### Finding the biaxial strain in the (10-10) plane that gives AlN (wurtzite) a chosen band gap

At what biaxial strain in the (10-10) plane does the band gap of AlN (wurtzite) come to 4.016 eV, within 0.008 eV? Calculations with PBEsol in FLEUR MaX-R8.1 answer this. The structures used here come from an earlier relaxation with PBE. The available settings are limited to -1, -0.5, 0, +0.5 and +1 %.

Starting at 0 %, the result is 3.977 eV. Since the value is too low and one run shows no direction, we add a run at -1 %. It comes out at 4.049 eV.

Drawing a straight line through the last two results, we expect the target near -0.54 %. We take the closest available setting, -0.5 %, and get 4.014 eV. This is close enough to the target, and no further runs are needed.